# Setting the volume per atom of Zr3HfO8 (I-42m) through control of biaxial strain in the (001) plane

At which biaxial strain in the (001) plane the volume per atom of Zr3HfO8 (I-42m) reaches 10.99 Å³, within 0.03 Å³, is determined below by a series of SevenNet-0 calculations in SevenNet. The available runs are restricted to the settings -3.6, -2.4, -1.2 and 0 %.

The initial run is made at 0 % and gives 11.63 Å³. As the current value is too high and stretching a crystal usually gives it more volume, the search moves to −2.4 %. The result there is 11.22 Å³. From the last two runs, a linear estimate puts the target at approximately −3.7 %. The next run is therefore at −3.6 %, the nearest setting available, and gives 11.00 Å³. This meets the target within the tolerance, and the search is concluded.